Among 10 crystals of four elements, we want the one whose maximum zone-centre phonon frequency without LO shift lies within 30.0 cm⁻¹ of 1032.8 cm⁻¹. We calculate the maximum zone-centre phonon frequency without LO shift for one candidate at a time with SevenNet-0, using SevenNet. From earlier calculations, the volume per atom of each candidate is already known:

\begin{tabular}{lr}
\hline
candidate & volume per atom (Å³) \\
\hline
InCuSeS (Cc) & 23.5 \\
CaTi2PbO6 (Pmm2) & 13.7 \\
BaMgFeH6 (F-43m) & 10.8 \\
Sr2HfSnO6 (Fm-3m) & 14.0 \\
RbVCuN2 (P-4m2) & 16.2 \\
Zr2HfSiO8 (Amm2) & 11.4 \\
Zr4Hf2B5C (P3m1) & 14.2 \\
LaYMgO4 (I4mm) & 13.1 \\
Sc3NiBC3 (Cm) & 11.6 \\
AlCuW2O8 (P2) & 10.9 \\
\hline
\end{tabular}

Among crystals of four elements, a larger volume per atom has mostly gone with a lower maximum zone-centre phonon frequency without LO shift in earlier results, and this guides which candidate to try next.

The first candidate is LaYMgO4, and its maximum zone-centre phonon frequency without LO shift comes out at 725.1 cm⁻¹.

Too low. We move to a crystal with a smaller volume per atom, namely BaMgFeH6 (10.8 Å³), which gives 1719.3 cm⁻¹.

The last two results, joined by a straight line, indicate a volume per atom of about 12.4 Å³. The next candidate is therefore Sc3NiBC3, whose volume per atom of 11.6 Å³ is closest, and the calculation gives 1046.2 cm⁻¹.

This is close enough to the target, and the search among the candidates ends here after three runs.